## Tuning the minimum direct gap of Ge (P6_3/mmc) through the thickness of a hydrogen-capped film with (0001) faces

For Ge (P6_3/mmc), the goal is a minimum direct gap of 0.8 eV, with a tolerance of 0.1 eV. The setting to vary is the thickness of a hydrogen-capped film with (0001) faces, and each run is an HSE03 calculation in VASP 6.6.1. The structures themselves come from an earlier relaxation with r2SCAN. The available runs cover 6.6, 9.9, 13.2 and 16.5 Å and nothing in between.

The search opens at 13.2 Å, where the result is 0.6 eV.
To see which way the value moves after a first result that is too low, we add a run at 9.9 Å and obtain 0.8 eV.
This lies close enough to the target to end the search.